### The shear strain between [010] and [100] that gives CsPbIBrCl (Pmmm) a chosen mean nearest-neighbour distance

At which shear strain between [010] and [100] does the mean nearest-neighbour distance of CsPbIBrCl (Pmmm) come to 3.1434 Å, within 0.0009 Å? Calculations with PBEsol in VASP answer this. Runs are possible at 0, +1.5, +3 and +4.5 % only.

The first run, at +4.5 %, gives 3.1375 Å. The first result, from a setting at the end of the range, lies below the target. The remaining settings all lie on one side, and the search picks +3 % from them. This run returns 3.1433 Å. This meets the target of 3.1434 Å within the tolerance, so no further run follows.